We want to find the share of Al replaced by Sc at which AlN (zinc blende) has a Young's modulus of 118.2 GPa, give or take 5.0 GPa. To find it, we run PBEsol calculations in the unnamed plane-wave code. The available settings are limited to 0, 25, 50, 75 and 100 %.

The first calculation is done at 0 %. It comes out at 297.5 GPa. The first run already used a setting at one end of the range, and its result came out too high. That leaves only the settings on one side, so the next run uses 25 %, which gives 208.8 GPa. From a straight line through the previous two runs, the estimate is about 51 %. The next run is at 50 %, as near to it as we can get, giving 156.7 GPa. Drawing a straight line through the last two results, we expect the target near 68 %. We take the closest available setting, 75 %, and get 133.9 GPa. A straight line through the last two runs reaches the target at about 92 %. The nearest setting available is 100 %, which gives 120.9 GPa. That is within the tolerance, so the search ends here.